## Screening crystals with the wurtzite structure for a set value of minimum direct gap

The search concerns 12 crystals with the wurtzite structure. The aim is to find one with a minimum direct gap of 2.778 eV ± 0.300 eV, calculating the candidates one at a time with vdW-DF-cx in SIESTA 5.4.2.

Earlier calculations provide the following mean nearest-neighbour distance for the candidates.

| candidate | mean nearest-neighbour distance (Å) |
|---|---|
| SiC | 1.8972 |
| LiF | 1.9107 |
| BP | 1.9737 |
| BN | 1.5691 |
| ZnSe | 2.4722 |
| LiCl | 2.4053 |
| ZnO | 1.9844 |
| MgSe | 2.5981 |
| GaN | 1.9622 |
| CdTe | 2.8135 |
| LiBr | 2.5649 |
| ZnS | 2.3285 |

In earlier results for crystals with the wurtzite structure, the mean nearest-neighbour distance and the minimum direct gap mostly move in opposite directions: a larger mean nearest-neighbour distance comes with a smaller minimum direct gap. The search uses this.

1. The search starts with SiC, which gives 3.881 eV.
2. This is too high, so a crystal with a larger mean nearest-neighbour distance is next: ZnO, with 1.9844 Å. It gives 0.919 eV.
3. By a linear estimate from the last two results, the target corresponds to a mean nearest-neighbour distance near 1.9297 Å. LiF, with 1.9107 Å, is the closest remaining candidate and gives 7.362 eV.
4. A value above the target calls for a larger mean nearest-neighbour distance. The choice is BP, whose mean nearest-neighbour distance is 1.9737 Å, and its result is 2.741 eV.

This crystal fulfils the condition. The search ends after four runs.